La2NiSnO6 (P4/mmm): search over pressure for a target volume per atom

Goal: a volume per atom of 12.682 Å³ (within 0.020 Å³) for La2NiSnO6 (P4/mmm), to be reached by adjusting the pressure. All runs used MACE-MPA-0 in MACE. Runs were possible only at 0, 1.5, 3, 4.5 and 6 GPa.

The series began at 0 GPa, with a result of 12.986 Å³. So far the result was too high. It is known that pressure lowers the volume per atom. On that basis 3 GPa was chosen next. It gave 12.770 Å³. A linear estimate placed the target at about 4.2 GPa. The run was made at 4.5 GPa instead, as the nearest possible setting, and gave 12.670 Å³. That met the target within the tolerance. The search was closed after three runs.